The strain along [010] under uniaxial stress is varied until the volume per atom of KSn2BiO6 (Amm2) comes to 14.182 Å³, within 0.010 Å³. The runs use PBE in VASP. Only -2, -1, 0, +1 and +2 % are possible as settings for the runs.

The search starts at 0 %. The result is 14.222 Å³.

So far the result is too high. It is known that stretching a crystal usually gives it more volume. This points to −2 % as the next setting, which gives 14.090 Å³.

A linear estimate from the last two runs points to about −0.6 %. The closest setting on offer is −1 %. It gives 14.155 Å³.

The target of 14.182 Å³ lies between the results for −1 % and 0 %, which are neighbouring settings. Neither result is within the tolerance. The closer one is −1 %, with 14.155 Å³. A straight line between the two results reaches the target at about −0.6 %.